**Search over strain along [001] under uniaxial stress for a wanted mean nearest-neighbour distance of CsCoCuS2 (I-4m2)**

For CsCoCuS2 (I-4m2), the strain along [001] under uniaxial stress was sought at which the mean nearest-neighbour distance equals 2.544 Å, within 0.001 Å. The answer was obtained from PBEsol calculations in GPAW. Calculations are restricted to the settings 0, +1.5, +3 and +4.5 %, and no others can be run.

The first run, at +1.5 %, gave 2.540 Å. It is known that stretching a crystal usually moves its atoms apart. With the current value too low, the search was therefore moved to +4.5 %, where 2.550 Å was found. A straight line through the last two runs reaches the target at about +2.7 %. The nearest available setting, +3 %, was run next and gave 2.545 Å. The tolerance is met by this value, so the search was concluded.